Which of 10 crystals that contain tellurium had a mean nearest-neighbour distance of 2.79 Å, within 0.01 Å? To find out, we calculated the mean nearest-neighbour distance of one candidate at a time, using PBE+D3(BJ) in VASP. We already had the mean atomic mass of all candidates, as shown in the table below.

| candidate | structure | mean atomic mass (u) |
|---|---|---|
| Sb2As2Te5Se | Cm | 111.03 |
| TaTe2 | R3m | 145.38 |
| Pt4Te3Se4S | P3m1 | 125.92 |
| Bi3SbTe3Se2S | Cm | 132.15 |
| Zr4Te2Se3S3 | Pm | 79.43 |
| ZrMoTe2Se2 | Pm | 100.05 |
| V2TeSe3 | Pmn2_1 | 77.73 |
| WMoTe2Se2 | Pm | 115.49 |
| ZnBe2CdTe2Se2 | Cm | 76.12 |
| Hf2Sn2Te4SeS3 | Pm | 106.66 |

Among crystals that contain tellurium, a higher mean atomic mass had mostly gone together with a larger mean nearest-neighbour distance in earlier results. This pattern helped us decide which candidate to try.

We began with WMoTe2Se2 and obtained a mean nearest-neighbour distance of 2.61 Å.

The result was below the target. We therefore picked TaTe2, with a higher mean atomic mass of 145.38 u, and got 2.79 Å.

Since this matched the target of 2.79 Å closely enough, we had found the crystal we wanted.